Here the target is a Fermi velocity of 2.5 ×10⁵ m/s, within 0.2 ×10⁵ m/s. There are 10 crystals that contain gallium to choose from. We work through them one at a time with LAK in VASP 6.6.1.

Each candidate's volume per atom is already known from earlier work. Here they are.

```
candidate	structure	volume per atom (Å³)
Ga2Pt	antifluorite	18.027
AlGaCo2	P4/mmm	11.740
VGa	P4/mmm	14.277
GaNi3	Cu3Au type	11.675
LiMg2Ga	Heusler	18.344
SrGa2	P6/mmm	26.585
Ga2PN	P4/mmm	13.639
Li2GaPt	F-43m	14.037
V3Ga	Cmmm	14.177
Ta3Ga	Cmmm	18.058
```

For crystals that contain gallium, earlier results link volume per atom and Fermi velocity. Where the volume per atom is larger, the Fermi velocity is mostly higher too. That steers the search.

1. Start with Li2GaPt. The calculated Fermi velocity is 9.1 ×10⁵ m/s.
2. That is too high. So we pick a crystal with a smaller volume per atom: AlGaCo2, whose volume per atom is 11.740 Å³. It gives 2.4 ×10⁵ m/s.

That is the crystal we wanted. It took two runs.